At which pressure does the lattice parameter a of Mg2Cd2TeS3 (Pmmm) come to 3.852 Å, within 0.006 Å? I answered this with r2SCAN+D4 calculations in VASP 6.6.1. The settings are limited to 0, 2, 4 and 8 GPa, so any run has to use one of them.

I started at 0 GPa, which gave 3.887 Å. At this point the result was too high. It is known that pressure usually shortens the lattice parameters, and that told me which side to search on. The next setting was 4 GPa, with a result of 3.826 Å. The last two runs put the target at about 2.3 GPa on a straight line. At 2 GPa, the nearest available setting, I got 3.855 Å. Since this lies within the tolerance, no further runs were needed. The search took three runs in total.